At which biaxial strain in the (010) plane does the density of HfNiIr2Si4 (Pm) come to 10.22 g/cm³, to within 0.02 g/cm³? This is answered here by PBE calculations using VASP 6.6.1. Runs are limited to the following settings: -1.6, -0.8, 0, +0.8 and +1.6 %.

The search is begun at 0 %, where 10.32 g/cm³ is found.

A value that is too high has been obtained up to this point. Given that stretching a crystal usually lowers its density, the next run is made at +0.8 %. The result is 10.23 g/cm³.

The result agrees with the target, 10.22 g/cm³, to within the tolerance. The search is therefore stopped.